**Worked exercise: screening crystals of three elements for a given longitudinal speed of sound**

Out of 14 crystals of three elements, the aim was to find one with a longitudinal speed of sound of 3.8 km/s, allowing 0.2 km/s. Candidates were calculated one after another with PET-OMat-S in UPET.

The table below lists the volume per atom of each candidate, taken from earlier calculations.

\begin{tabular}{lrr}
\hline
candidate & structure & volume per atom (Å³) \\
\hline
KCaF3 & cubic perovskite & 17.984 \\
VFe7B4 & Cmm2 & 9.149 \\
NbPt2Si3 & Pmc2\_1 & 15.595 \\
Mg3ZnO4 & Pm-3m & 9.789 \\
VGa3O7 & R3m & 12.476 \\
BaGa2B2 & I4/mmm & 17.566 \\
CrGeTe2 & P-3m1 & 25.840 \\
Na5Br2Cl3 & Immm & 24.886 \\
Zn2TeS & P-4m2 & 24.683 \\
MnAlCo2 & Pm-3m & 11.566 \\
GaAlN2 & P-4m2 & 11.190 \\
MgCdTe2 & P3m1 & 35.418 \\
ZnNi4Pb & P-6m2 & 13.489 \\
TiV2Fe3 & P-3m1 & 12.214 \\
\hline
\end{tabular}

Earlier data on crystals of three elements showed a larger volume per atom mostly paired with a lower longitudinal speed of sound. The next candidate was chosen with this in mind.

The search started with Mg3ZnO4. Its longitudinal speed of sound was 8.2 km/s. The last value exceeded the target, so CrGeTe2, with its larger volume per atom of 25.840 Å³, was calculated next, giving 3.7 km/s. The result was within the tolerance of the target, which identified this crystal as the one sought.